The task is to find the pressure at which the Fermi velocity of AuSn (NiAs type) reaches 11.580 ×10⁵ m/s, within 0.005 ×10⁵ m/s. PBEsol calculations in the unnamed code provide the answer. We can run calculations only at 0, 2, 4 and 6 GPa.

At 0 GPa, the first run yields 11.486 ×10⁵ m/s. The first run takes the outermost setting and undershoots the target. With settings available on one side only, 2 GPa comes next and produces 11.536 ×10⁵ m/s.

A straight line through the last two runs reaches the target at about 3.8 GPa. The nearest available setting is 4 GPa, which gives 11.581 ×10⁵ m/s. That meets the target of 11.580 ×10⁵ m/s within the tolerance, and the search stops.